The target was a band gap of 1.45 eV, with a tolerance of 0.08 eV, and the candidates were 11 crystals that contain silicon. Each run used r2SCAN in GPAW 26.7.0 and covered a single candidate. The table below listed the candidates with their mean atomic mass, which was known before the search began.

```json
[
  {"candidate": "Zn4SiGe3As8", "structure": "C2", "mean atomic mass (u)": 69},
  {"candidate": "CdSiO3", "structure": "Cm", "mean atomic mass (u)": 38},
  {"candidate": "Si7SnC8", "structure": "Cm", "mean atomic mass (u)": 26},
  {"candidate": "SiS2", "structure": "Fd-3m", "mean atomic mass (u)": 31},
  {"candidate": "TaSiC2", "structure": "P3m1", "mean atomic mass (u)": 58},
  {"candidate": "Y3Si6N11", "structure": "P4bm", "mean atomic mass (u)": 29},
  {"candidate": "Ti2Si3C5", "structure": "P3m1", "mean atomic mass (u)": 24},
  {"candidate": "WSiAs", "structure": "P4/nmm", "mean atomic mass (u)": 96},
  {"candidate": "Si3Ge2SnC2", "structure": "Pm", "mean atomic mass (u)": 47},
  {"candidate": "Si5GeP8", "structure": "Cc", "mean atomic mass (u)": 33},
  {"candidate": "Si4GeSn3", "structure": "P-43m", "mean atomic mass (u)": 68}
]
```

The choice was guided by earlier results for crystals that contain silicon: among them, a higher mean atomic mass mostly came with a smaller band gap.

1. We began with Zn4SiGe3As8 and obtained 0.00 eV.
2. The last value fell short of the target, so CdSiO3, with its lower mean atomic mass of 38 u, was calculated next, giving 0.35 eV.
3. The value lay below the target, so the search moved to a lower mean atomic mass. For Ti2Si3C5, with 24 u, the calculation gave 1.46 eV.

With the value inside the tolerance around the target of 1.45 eV, this crystal was the answer, found after three runs.